## Adjustment of the mean nearest-neighbour distance of TaSO (Cmmm) by pressure

At which pressure does the mean nearest-neighbour distance of TaSO (Cmmm) come to 2.1664 Å, to within 0.0010 Å? Calculations with PBE in VASP are used to answer this. Calculations are available only at the following settings: 0, 2, 4, 6 and 8 GPa.

Starting at 0 GPa, the value obtained is 2.1921 Å. So far the result is too high. It is known that pressure usually brings the atoms closer together. The search therefore moves to 2 GPa, which yields 2.1852 Å. Linear estimation from the two latest results suggests a setting of about 7.4 GPa. The nearest one available, 8 GPa, returns 2.1658 Å. This is close enough to the target of 2.1664 Å to satisfy the tolerance. The search therefore ends, having required three runs.